## Crystals with the half-Heusler structure that contain phosphorus screened by elastic constant C11

The aim was to find which of 9 crystals with the half-Heusler structure that contain phosphorus had an elastic constant C11 of 341 GPa, within 9 GPa. The elastic constant C11 was calculated for one candidate at a time with PBEsol in GPAW.

The mean nearest-neighbour distance of each candidate was known from earlier calculations and is listed below.

| candidate | mean nearest-neighbour distance (Å) |
|---|---|
| LuNiP | 2.5075 |
| VFeP | 2.2945 |
| LiZnP | 2.4624 |
| ZnCuP | 2.4250 |
| NaZnP | 2.6204 |
| TiCoP | 2.3370 |
| ZrCoP | 2.4417 |
| ScNiP | 2.4316 |
| MgAgP | 2.6171 |

In earlier results for crystals with the half-Heusler structure that contain phosphorus, those with a larger mean nearest-neighbour distance mostly had a lower elastic constant C11, and this trend guided the search.

The search began with MgAgP, whose elastic constant C11 came out as 84 GPa.

This was too low, so a crystal with a smaller mean nearest-neighbour distance came next: TiCoP, with a mean nearest-neighbour distance of 2.3370 Å. It gave 336 GPa.

This crystal met the target of 341 GPa and was therefore the one sought.